**Tuning the band gap of CsPbBr3 (cubic perovskite) by share of Pb replaced by Sn**

This section determines the share of Pb replaced by Sn at which the band gap of CsPbBr3 (cubic perovskite) reaches 0.53 eV, within 0.04 eV, using LDA calculations in PySCF. The crystal structures were relaxed beforehand with r2SCAN. Calculations are available only at the settings 0, 25, 50, 75 and 100 %.

At 0 %, the initial run gives 1.42 eV. The value from the first run, made at the end of the available range, is too high. The search accordingly moves to the settings that remain on one side, beginning with 25 %, which gives 1.11 eV. Following a straight line through the two latest results leads to about 72 %. The nearest setting, 75 %, produces 0.62 eV. Continuing in the same direction, the next run at 100 % gives 0.40 eV. The search concludes without success. The target of 0.53 eV lies between the values for the adjacent settings 75 % and 100 %, and both miss it by more than the tolerance. The closer value, 0.62 eV, belongs to 75 %. A linear estimate puts the required setting at about 85 %.

All runs described above appear in the table below, in the order of their execution.

| share replaced (%) | band gap (eV) |
|---|---|
| 0 | 1.42 |
| 25 | 1.11 |
| 75 | 0.62 |
| 100 | 0.40 |